### A target maximum zone-centre phonon frequency without LO shift among crystals that contain indium

Among 11 crystals that contain indium, one with a maximum zone-centre phonon frequency without LO shift of 692 cm⁻¹ is sought, within 20 cm⁻¹. The maximum zone-centre phonon frequency without LO shift comes from PET-OMat-S runs in UPET, one candidate after the other.

Below is the bulk modulus for each candidate, as found in earlier calculations.

```
candidate    structure  bulk modulus (GPa)
In5Sb3As2          R3m                  40
AlGa3InP5          R3m                  73
In7AsP6            R3m                  57
GaInN2            P3m1                 137
In2Co2Au          P3m1                  99
In6CoCu2Pd3       P2/m                  89
In2NiSn         P4/mmm                  58
Al2In3Sb3P2       Imm2                  49
Mn3In2Re3C2      P-4m2                 146
Ga4InSb3P2         R3m                  51
Al2GaIn2N5         R3m                 150
```

Among crystals that contain indium, a higher bulk modulus has mostly gone with a higher maximum zone-centre phonon frequency without LO shift in earlier results. The choice follows this trend. For AlGa3InP5, the first candidate, the maximum zone-centre phonon frequency without LO shift comes out as 441 cm⁻¹. Too low. Next comes In2Co2Au, with a higher bulk modulus of 99 GPa. Result: 234 cm⁻¹. In2Co2Au goes against the rule of thumb: its result lies further from the target. The bulk modulus alone does not decide. The search goes on. Since the value is too low, Al2GaIn2N5 is tried next for its higher bulk modulus of 150 GPa. It gives 789 cm⁻¹. A linear estimate from the last two results gives a bulk modulus of about 141 GPa. The closest remaining candidate is GaInN2, with 137 GPa. It gives 621 cm⁻¹. A straight line through the last two results puts the target at a bulk modulus of about 142 GPa. Mn3In2Re3C2 comes nearest among those left, at 146 GPa, and gives 681 cm⁻¹. That matches 692 cm⁻¹ within the tolerance. The search stops after five runs.